The question here is at which biaxial strain in the (001) plane the minimum direct gap of KGe3P3 (Pmc2_1) comes within 0.030 eV of 1.968 eV. I answered it with HSE03 calculations in VASP 6.6.1. The crystal structures come from an earlier relaxation with LDA. Calculations are possible at -1.2, 0, +1.2 and +2.4 % only, and at no other setting.

My first run was at 0 %, and the result is 1.805 eV. This is below the target. To learn which way to go, I made a second run at +2.4 % and obtained 1.437 eV.

A straight line through the last two runs reaches the target at about −1.1 %. The nearest setting available is −1.2 %, which gives 1.962 eV. That result lies close enough to the target of 1.968 eV, and the search stops after three runs.

All runs are collected in the following table in the order in which they were carried out.

| strain (%) | minimum direct gap (eV) |
|---|---|
| 0 | 1.805 |
| 2.4 | 1.437 |
| −1.2 | 1.962 |